## Films that contain tellurium screened for a target ionisation energy

Among 11 films that contain tellurium, one is sought with an ionisation energy of 4.6 eV, within 0.1 eV. Since each ionisation energy must be calculated with PBE in GPAW, the candidates are taken one by one. The table below lists the mean nearest-neighbour distance of every candidate, taken from earlier calculations.

```
candidate         crystal structure    film  mean nearest-neighbour distance (Å)
RuTeSe(100)                  Pmn2_1   9.8 Å                                 2.48
Ge2BiSbTe5(010)                  Cm   9.3 Å                                 2.82
PbTe(001)                 rock salt  16.4 Å                                 3.15
SrTe(110)                 rock salt  11.9 Å                                 3.29
TeO3(100)                      Pnma   7.9 Å                                 1.89
LiInTe2(110)                  I-42d   4.6 Å                                 2.83
Sc2GeTe2Se2(100)               Imm2   5.7 Å                                 2.63
Cd3TeSeS(010)                  Imm2   6.6 Å                                 2.61
Ge2TeS(010)                      Cm   8.1 Å                                 2.53
HgCdTe2(11-20)                  R3m   4.7 Å                                 2.78
HfSiTe4(110)                 Cmc2_1   3.8 Å                                 2.63
```

Since earlier results for films that contain tellurium show that a larger mean nearest-neighbour distance mostly comes with a lower ionisation energy, the candidates are chosen with this in mind.

Starting with HfSiTe4(110), the ionisation energy is found to be 5.1 eV.

The result exceeds the target. The next candidate therefore has a larger mean nearest-neighbour distance: Ge2BiSbTe5(010) (2.82 Å), which gives 4.6 eV.

This crystal is therefore the one that was sought, and the search ends here.